Runs with PBE+D3(BJ) in the unnamed code were made to find the share of W replaced by Nb at which W4Te3S5 (Cm) had a lattice parameter c of 5.777 Å, within 0.010 Å. The workflow allowed runs at 0, 25, 50, 75 and 100 % and at no other settings.

A first calculation was made at 25 %. The result was 5.692 Å. The result was too low. With only one point, the direction was unknown, so 75 % was tried next, and it gave 5.832 Å. From the last two runs, a linear estimate placed the target near 55 %. The nearest available setting, 50 %, gave 5.776 Å. The tolerance was met at this point, and the search ended.